Using PBEsol in VASP 6.6.1, I search for the strain along [100] under uniaxial stress that gives BaSe3 (P-42_1m) a transverse strain of −1.0 %, with a tolerance of 0.1 %. The workflow only runs at a fixed set of settings, so I can choose among -3, -1.5, +1.5 and +3 % and no other values.

The run at +1.5 % comes first and gives −0.5 %. So far the result has been too high. A crystal that is stretched in one direction usually shrinks across it, which is why I chose +3 % for the next run. The result was −1.0 %. That is within the tolerance, so the search stops here.